**Finding the share of Zr replaced by Ti that gives ZrSeS (P6_3mc) the wanted lattice parameter b**

At which share of Zr replaced by Ti does the lattice parameter b of ZrSeS (P6_3mc) reach 6.13 Å, within 0.02 Å? I answer this question with r2SCAN+D3(BJ) calculations in the unnamed code. For this question, I am limited to 0, 25, 50, 75 and 100 %.

I begin at 0 %, which gives 6.46 Å. At the extreme setting I started from, the result was too high. With just one direction left open, 50 % is next, and it gives 6.25 Å. If I draw a straight line through the last two results, it meets the target near 79 %. I run the closest available setting, 75 %, and obtain 6.13 Å. This is within the tolerance, so the search ends here.

The table below lists all the runs I have just described, in the order in which I made them.

\begin{tabular}{lr}
\hline
share replaced (\%) & b (Å) \\
\hline
0 & 6.46 \\
50 & 6.25 \\
75 & 6.13 \\
\hline
\end{tabular}